Tuning the minimum direct gap of WO3 (ReO3 type) through the strain along [110] under uniaxial stress

Here the task is to find which strain along [110] under uniaxial stress gives WO3 (ReO3 type) a minimum direct gap of 2.11 eV, within 0.01 eV, and G0W0@PBE calculations in ABINIT do the work. All crystal structures had been relaxed with PBEsol before these calculations were run. We're limited here, because the only settings available for a run are -3, -2, -1 and 0 %.

We start at 0 %, which gives 2.22 eV.

The first run lay at the limit of the available settings, and its value is too high. Of the settings left, -2 % is taken next. The result is 2.11 eV. That result is within the tolerance, and the search ends.